### Matching a wanted mean nearest-neighbour distance among crystals that contain nitrogen

We search 13 crystals that contain nitrogen for a mean nearest-neighbour distance of 1.9366 Å, allowing a deviation of 0.0200 Å. The calculations, one candidate at a time, use PBE in Quantum ESPRESSO 7.5.

To guide the choice, the table below lists the mean atomic mass of each candidate, which is already known.

| candidate | structure | mean atomic mass (u) |
|---|---|---|
| ScAl3N4 | Cc | 22.74 |
| Cr2WMoN4 | Cm | 54.98 |
| ScMoN3 | P4mm | 36.59 |
| Lu2InN3 | Immm | 84.46 |
| HgGeAsN | P3m1 | 90.54 |
| GaB2PN2 | P3m1 | 25.06 |
| Ge5SnN8 | Pm | 42.42 |
| CuGe2N3 | Cmc2_1 | 41.80 |
| Y2AlN3 | P-3m1 | 41.14 |
| Ti2MoN3 | P-3m1 | 38.95 |
| Al2In4P3N3 | Cm | 54.02 |
| YInN2 | P3m1 | 57.94 |
| Ta3CrMo2N6 | C2/m | 72.57 |

We can guide the search with a trend seen in earlier results for crystals that contain nitrogen: where the mean atomic mass is higher, the mean nearest-neighbour distance is mostly larger as well.

As a first candidate we take Al2In4P3N3, which gives 2.1428 Å.

The result lies above the target. Following the rule of thumb, we pick a crystal whose mean atomic mass is lower, namely ScMoN3 (36.59 u), and obtain 1.9256 Å.

The search among the crystals is complete, since this one meets the target of 1.9366 Å.